## Finding the pressure that gives Co8SiGe3 (P-6m2) the wanted mean nearest-neighbour distance

The question is at which pressure the mean nearest-neighbour distance of Co8SiGe3 (P-6m2) reaches 2.317 Å, within 0.001 Å. I answer it with PET-OMAD-S calculations in UPET. Runs are available only at 0, 2.5, 5 and 7.5 GPa.

My first setting was 7.5 GPa, which gives 2.293 Å.

Status: the value is too low. From physics, pressure usually brings the atoms closer together. I therefore ran 2.5 GPa next, which returned 2.308 Å.

A linear estimate from the last two points puts the target near -0.5 GPa. I ran the closest setting, 0 GPa, and got 2.317 Å.

The result is within tolerance of the target, so no further runs are needed. Total: three runs.

I list the runs here in the sequence in which I carried them out.

```
pressure (GPa)  mean nearest-neighbour distance (Å)
7.5                                           2.293
2.5                                           2.308
0                                             2.317
```